For Nb2CN (P3m1), the strain along [1-100] under uniaxial stress is sought at which the Fermi velocity comes to 3.93 ×10⁵ m/s, with a tolerance of 0.01 ×10⁵ m/s. Each run is a PBEsol calculation in VASP. Calculations are available only at 0, +1.2, +2.4 and +3.6 %.

A first calculation at 0 % yields 3.67 ×10⁵ m/s. A value that is too low at the extreme setting of the range leaves only one direction open. The search continued with +1.2 % and obtained 3.69 ×10⁵ m/s. The result approached the target but did not reach it. A further step to +2.4 % gives 3.78 ×10⁵ m/s. A linear estimate from the last two runs places the target near +4.4 %. The closest setting that can be used is +3.6 %, and it yields 3.92 ×10⁵ m/s. The result is close enough to 3.93 ×10⁵ m/s to lie within the tolerance, so the search stops here.